Among 11 crystals that contain iodine, we seek one with a formation energy of -1.7379 eV/atom (within 0.0400 eV/atom). Candidates are calculated singly, with PET-OMAD-S in UPET 0.3.1, until one meets this. Previous calculations provide the mean nearest-neighbour distance of each candidate, and the table below gathers them together.

| candidate | mean nearest-neighbour distance (Å) |
|---|---|
| Na4I3Cl (Pm-3m) | 3.128 |
| Al2Pt4P3I3 (P3m1) | 2.465 |
| CsPbI2Br (Pmmm) | 3.273 |
| CsGeIBr2 (P4/mmm) | 3.004 |
| Cs3Rb2I3Br2 (I4/mmm) | 3.588 |
| RbGeI3 (cubic perovskite) | 3.146 |
| La3SiI5 (P-1) | 2.991 |
| CsPbIBr2 (P4/mmm) | 3.217 |
| KAu3IN (P3m1) | 2.389 |
| CsAsI4 (Cmmm) | 2.980 |
| CsSnI2Cl (Pmmm) | 3.159 |

Since earlier results for crystals that contain iodine show the formation energy mostly to be lower when the mean nearest-neighbour distance is larger, the candidates are chosen with this in mind.

The search begins with La3SiI5, for which the calculation gives -1.3017 eV/atom. That is too high, so the next candidate is a crystal with a larger mean nearest-neighbour distance: CsPbIBr2, whose mean nearest-neighbour distance is 3.217 Å. It gives -1.2980 eV/atom. The result for CsPbIBr2 runs against the expected tendency and moves away from the target. Other things besides mean nearest-neighbour distance must play a part, so the search continues. Since the value exceeds the target, the next candidate should have a larger mean nearest-neighbour distance. This is Cs3Rb2I3Br2, at 3.588 Å, which yields -1.7236 eV/atom. The result fits the target, so this is the crystal in question. In all, three runs were made.